Using revPBE in SIESTA 5.4.2, we look for the share of Hf replaced by Zr that brings the band gap of HfO2 (P2_1/c) to 3.65 eV, allowing a tolerance of 0.02 eV. Before these calculations, the crystal structures had been relaxed with PBE. No settings other than 0, 25, 50, 75 and 100 % were considered in the runs.

The search opens with a run at 25 %, which gives 3.86 eV. As the result is too high and the direction of change is not yet known, a second calculation at 0 % follows, giving 4.06 eV. Fitting a straight line to the last two results gives an estimate of about 51 %. The nearest available choice is 50 %, where the calculation returns 3.79 eV. A linear estimate from the last two results places the target near 76 %. We therefore run at 75 %, the closest available setting, and obtain 3.66 eV. That result is close enough to the target, so no further runs are needed. In total the search took four runs.

The table below lists every run described above, in the order in which it was carried out.

```
share replaced (%),band gap (eV)
25,3.86
0,4.06
50,3.79
75,3.66
```